For S (P3_221), we search for the pressure that gives an effective hole mass of 0.412 mₑ, within 0.020 mₑ, using LDA as implemented in FLEUR MaX-R8.1. Before these calculations, the crystal structures are relaxed with PBE+D3(BJ). We compute this quantity only at 0, 1.5, 3 and 4.5 GPa.

A first calculation at 0 GPa gives 0.785 mₑ. Because the first run sits at an extreme setting and its value exceeds the target, every remaining candidate lies on one side. The next run uses 3 GPa and yields 0.501 mₑ. A straight line through the last two runs reaches the target at about 3.9 GPa. The nearest available setting, 4.5 GPa, gives 0.412 mₑ. This run satisfies the tolerance and completes the search.